The question addressed here is what biaxial strain in the (0001) plane gives SiC (P6_3mc) a density of 3.05 g/cm³, within 0.01 g/cm³. It is answered by a sequence of Vashishta calculations in LAMMPS 22 Jul 2025. Calculations are available only at the following settings: 0, +1.5, +3 and +4.5 %.

The search begins at 0 %, where the result is 3.23 g/cm³. So far the result is too high. It is known that stretching a crystal usually lowers its density. The search therefore moves to +3 %, which yields 3.11 g/cm³. A linear estimate based on the last two results places the target near +4.5 %. The closest setting that can be used is +4.5 %, and it yields 3.05 g/cm³. The run at +4.5 %, giving 3.05 g/cm³, satisfies the target of 3.05 g/cm³. In all, three runs were made.

For reference, all runs are summarised below in chronological order.

| strain (%) | density (g/cm³) |
|---|---|
| 0 | 3.23 |
| 3 | 3.11 |
| 4.5 | 3.05 |